Picking one of the crystals of two elements by its density

Which of 11 crystals of two elements has a density of 9.05 g/cm³, within 0.20 g/cm³? The density is calculated with revPBE+D3 in VASP 6.6.1, one candidate at a time.

The mean atomic mass of each candidate is already known and is listed below.

| candidate | structure | mean atomic mass (u) |
|---|---|---|
| CaNi2 | cubic Laves | 52 |
| SnO2 | rutile | 50 |
| NiO | rock salt | 37 |
| TlBi2 | P6/mmm | 207 |
| GaF | zinc blende | 44 |
| Au2Pb | cubic Laves | 200 |
| RhH | zinc blende | 52 |
| Cu2O | Pn-3m | 48 |
| Co2As | P-6m2 | 64 |
| MoSe2 | P6_3/mmc | 85 |
| PbSe | rock salt | 143 |

Among crystals of two elements, a higher mean atomic mass has mostly gone with a higher density in earlier results. The search uses this to pick candidates. Candidate 1 is Au2Pb. The calculation gives 15.04 g/cm³. Too high, so a lower mean atomic mass is wanted next. Co2As, with 64 u, gives 9.10 g/cm³. The result is within the tolerance. This is the crystal we were searching for.